# AuPtSn8 (C222): choosing the share of Sn replaced by Ge to obtain a given mean nearest-neighbour distance

Calculations with VASP, using PBEsol, are employed to determine the share of Sn replaced by Ge at which the mean nearest-neighbour distance of AuPtSn8 (C222) equals 2.7227 Å to within 0.0100 Å. Calculations are, however, available only at 0, 25, 62.5, 87.5 and 100 %, so the answer must be drawn from these settings alone.

A first calculation at 87.5 % produces 2.6151 Å.
The result lies below the target, but one run cannot indicate the direction to move. A second run at 25 % gives 2.7242 Å.
After two runs, the setting 25 % yields 2.7242 Å, which satisfies the target of 2.7227 Å.